The task is to find, among 11 crystals that contain germanium, a crystal whose band gap is 1.45 eV within 0.20 eV. We use r2SCAN in GPAW 26.7.0 and calculate one candidate after the other. The structures used here come from an earlier relaxation with LDA. The table below lists the mean atomic mass of each candidate, which is already known.

| candidate | mean atomic mass (u) |
|---|---|
| MgGeO3 (R-3) | 29.0 |
| ZrGe5N8 (R-3m) | 40.5 |
| SiGeO4 (F-43m) | 27.5 |
| GePb3C2 (P3m1) | 119.7 |
| MoSiGe (Cmcm) | 65.6 |
| TaAlSiGeO8 (I-4m2) | 36.4 |
| Si4GeC (Imm2) | 32.8 |
| ZnCu2GeTe4 (I-42m) | 96.9 |
| TiGeC2 (P6_3mc) | 36.1 |
| GeO2 (rutile) | 34.9 |
| HfCo6Si2Ge4 (P-6m2) | 67.6 |

Among crystals that contain germanium, earlier results show the band gap mostly falling as the mean atomic mass rises: a higher mean atomic mass usually means a smaller band gap. This guides the search. First we calculate GeO2 and obtain 2.68 eV. Since we are above the target, we move to a higher mean atomic mass and try ZrGe5N8, with a mean atomic mass of 40.5 u. This gives 1.43 eV. That is close enough to the target of 1.45 eV, so the search ends with this crystal after two runs.